We search for the pressure that gives La2O3 (P-3m1) a mean nearest-neighbour distance of 2.4043 Å within 0.0020 Å. The mean nearest-neighbour distance is calculated with PET-MAD-S 1.6 in UPET 0.3.1. Only the settings 0, 2.5, 5, 7.5 and 10 GPa are available for calculation.

A first calculation at 0 GPa gives 2.4271 Å.

The search has so far given a value that is too high. We used the fact that pressure usually brings the atoms closer together to choose the next setting. That setting is 5 GPa. The result is 2.4029 Å.

The target is met within the tolerance. The search ends with this run.

Interpolation between the runs puts exactly 2.4043 Å at about 4.71 GPa.